## Finding the biaxial strain in the (111) plane that gives CdS (zinc blende) a chosen volume per atom

The task is to find the biaxial strain in the (111) plane at which CdS (zinc blende) has a volume per atom of 25.672 Å³, within 0.090 Å³, using PBE in CP2K. Calculations are available only at -3, -1.5, 0, +1.5 and +3 %.

Starting at 0 %, the value is 26.156 Å³.

-1.5 % comes next and gives 25.702 Å³. It was chosen because the value so far is too high and stretching a crystal usually gives it more volume.

This is within the tolerance, so the search ends after two runs.